## Finding the biaxial strain in the (0001) plane that gives AlNi (R-3m) a chosen mean nearest-neighbour distance

The question here is which biaxial strain in the (0001) plane sets the mean nearest-neighbour distance of AlNi (R-3m) to 2.5203 Å, within 0.0005 Å, and we answer it with PBE calculations in SIESTA 5.4.2. Calculations are possible at 0, +1.5, +3 and +4.5 % and at no intermediate or further settings.

We start at 0 % and obtain 2.5131 Å. The value so far is too low. Since stretching a crystal usually moves its atoms apart, the next run moves to +3 %, which gives 2.5201 Å. The result meets the target within the tolerance, and the search stops after two runs.